Selection of a crystal with a target surface energy from films that contain indium

Among 11 films that contain indium, the one with a surface energy of 0.95 J/m², within 0.07 J/m², was sought. The surface energy was calculated for one candidate at a time with PBEsol in Quantum ESPRESSO 7.5.

For each candidate, the mean nearest-neighbour distance is known from previous calculations and is shown in the table below.

| candidate | crystal structure | film | mean nearest-neighbour distance (Å) |
|---|---|---|---|
| ZnIn4P4S(11-20) | R3m | 6.2 Å | 2.4494 |
| Sc2AlIn2N5(100) | C2/m | 9.1 Å | 2.1088 |
| In4CuAg(100) | I422 | 10.2 Å | 2.7167 |
| TaInO4(001) | P2/c | 7.8 Å | 1.9342 |
| SrAl2InSb(11-20) | P3m1 | 9.0 Å | 2.8717 |
| In2Bi(11-20) | P6_3/mmc | 8.1 Å | 3.1345 |
| In2NiCu2Au(11-20) | P3m1 | 4.4 Å | 2.5500 |
| ScIn3(111) | Cu3Au type | 10.3 Å | 3.0685 |
| InPd(110) | CsCl type | 6.9 Å | 2.7572 |
| YScIn2N4(010) | C2/m | 5.0 Å | 2.2131 |
| Al3InN4(010) | Cm | 4.8 Å | 1.8643 |

Earlier results for films that contain indium show that those with a larger mean nearest-neighbour distance mostly have a lower surface energy. This relation was used to guide the choice of candidates. For Al3InN4(010), the first candidate, the calculation gave 2.08 J/m². A crystal with a larger mean nearest-neighbour distance was needed after this high value, and In2NiCu2Au(11-20), at 2.5500 Å, was calculated, giving 1.01 J/m². With this, the sought crystal was found after two runs in total.